The target is a mean nearest-neighbour distance of 2.872 Å for Nb (bcc), within 0.001 Å, and the setting to be found is the share of Nb replaced by Ta. All runs use PBE in VASP. Runs are possible at 0, 25, 50, 75 and 100 % and at no other setting.

A first run at 25 % gives 2.867 Å. This is too low, and one run alone does not show which way to go, so a second run is made at 75 %. It gives 2.872 Å. This meets the tolerance, and no further runs are needed.